I ran PBE+D3(BJ) in GPAW to find the biaxial strain in the (0001) plane at which Ga4SeS3 (P3m1) reaches a strain normal to the plane of -0.50 %. The tolerance was 0.09 %. I can only run it at -1.6, -0.8, +0.8 and +1.6 %.

I started at -1.6 %. That gives 0.86 %. The current value is too high. The relevant fact here is that a crystal that is stretched in a plane usually gets thinner across it. Following it, the next setting is +0.8 %. That run gives -0.45 %. That is close enough to the target of -0.50 %, and I stopped there.